Picking a candidate from crystals of three elements with a given minimum direct gap

The question is which of 14 crystals of three elements has a minimum direct gap of 3.455 eV, within 0.200 eV. The minimum direct gap is calculated with PBEsol in SIESTA, one candidate at a time. The crystal structures were relaxed beforehand with PBE, not with the method used for these values. Here are the candidates with their mean atomic mass, which is known beforehand.

| candidate | structure | mean atomic mass (u) |
|---|---|---|
| Cs6Br4O | R-3c | 103.01 |
| MgSiO3 | R3c | 20.08 |
| K2SnBr6 | Fm-3m | 75.15 |
| Mg3CdO4 | C2/m | 31.17 |
| AlGaO3 | R-3 | 28.94 |
| GaPO4 | P3_121 | 27.45 |
| CaY2S4 | spinel | 49.45 |
| AlBN2 | Cm | 16.45 |
| Zr3TiO8 | I-42m | 37.46 |
| YGa4N5 | R-3m | 43.78 |
| Zr3HfO8 | Pmmm | 48.35 |
| ZnCd4Te5 | Imm2 | 115.30 |
| Sn4SeS7 | R3m | 64.85 |
| GeSn3O8 | C2/m | 46.40 |

For crystals of three elements, previous results suggest that the mean atomic mass and the minimum direct gap tend to move in opposite directions. So a candidate with a higher mean atomic mass is likely to have a smaller minimum direct gap. The first candidate is K2SnBr6, and its minimum direct gap comes out at 1.067 eV. That is too low, so the next candidate should have a lower mean atomic mass: AlGaO3, with 28.94 u. It gives 3.784 eV. The linear estimate through the last two runs is a mean atomic mass near 34.54 u. The best match left is Zr3TiO8, with 37.46 u, giving 3.392 eV. So this crystal is the one, found after three runs.